This search goes through 9 crystals of three elements, calculating the band gap of each in turn with PBEsol+D3(BJ) in SIESTA, until one reaches 0.845 eV within 0.100 eV. All crystal structures had been relaxed with PBEsol before these calculations. Already known for every candidate is its mean atomic mass, given here.

| candidate | structure | mean atomic mass (u) |
|---|---|---|
| GaInSb2 | P3m1 | 107 |
| ZnSiN2 | R-3m | 30 |
| GaAgTe2 | I-42d | 108 |
| SiGeO4 | I4_1md | 27 |
| Si3SnO8 | C2/m | 28 |
| In5As2P3 | R3m | 82 |
| GeSnO4 | I4_1md | 43 |
| Al2SbP | R3m | 52 |
| Ga3As2P | Pmm2 | 65 |

For crystals of three elements, a higher mean atomic mass has mostly gone with a smaller band gap in earlier results. The choice is guided by that.

1. For GaInSb2, the first candidate, the band gap is 0.000 eV.
2. Below target, so the search moves to a lower mean atomic mass: Ga3As2P at 65 u gives 0.885 eV.

The search ends here, after two runs: this crystal meets the target, 0.845 eV.